Calculations with HSE06 in VASP are used to identify which of 8 crystals with the wurtzite structure has a minimum optical phonon frequency of 46.50 cm⁻¹, within 4.00 cm⁻¹. The candidates are treated one at a time.

The volume per atom of each candidate is known from earlier calculations and is listed below.

```
candidate  volume per atom (Å³)
CdS                        25.6
MgTe                       33.7
CdTe                       35.3
GaN                        11.4
ZnO                        12.0
ZnTe                       29.0
CdSe                       29.0
BP                         11.5
```

For crystals with the wurtzite structure, earlier results indicate that the minimum optical phonon frequency is mostly lower where the volume per atom is larger. The choice of the next candidate follows this.

The first crystal calculated is MgTe, with the result 41.29 cm⁻¹. As the value falls short of the target, the next candidate is chosen with a smaller volume per atom. This is ZnTe (29.0 Å³), which yields 43.83 cm⁻¹. Having reached the target after two runs, the search ends with this crystal.